### Electronic permittivity of GaN (zinc blende) as a function of biaxial strain in the (001) plane

We determine, with r2SCAN calculations in the unnamed plane-wave code, the biaxial strain in the (001) plane that brings the electronic permittivity of GaN (zinc blende) to 5.446 within 0.010. The structures used here had been relaxed with PBEsol in a previous step. The available settings are limited to -2.4, -1.2, 0, +1.2 and +2.4 %.

At 0 %, the first run yields 5.498.

This exceeds the target. A second run at +2.4 % is needed to find the direction, and it gives 5.624.

A linear estimate from the last two runs places the target near -1.0 %. The closest setting that can be run is -1.2 %, and it gives 5.449.

The target value 5.446 is reached within the tolerance, which ends the search.

The following table collects every run described above, ordered as they were carried out.

| strain (%) | electronic relative permittivity |
|---|---|
| 0 | 5.498 |
| 2.4 | 5.624 |
| -1.2 | 5.449 |